Setting the strain normal to the plane of Mo4Te6SeS (P3m1) through the biaxial strain in the (0001) plane

At what biaxial strain in the (0001) plane does the strain normal to the plane of Mo4Te6SeS (P3m1) come to −0.885 %, within 0.090 %? The runs below, done with r2SCAN+rVV10 in VASP, answer this. Keep in mind that we can run it at -1.6, -0.8, +0.8 and +1.6 %, and at no other setting.

The first run was at +0.8 %, with a result of −0.413 %.

The value so far is too high. Since a crystal that is stretched in a plane usually gets thinner across it, the next setting belongs on the side that corrects this, so I tried +1.6 %, which gives −0.922 %.

This result is close enough to −0.885 %, so no further runs are needed. The search took two runs in total.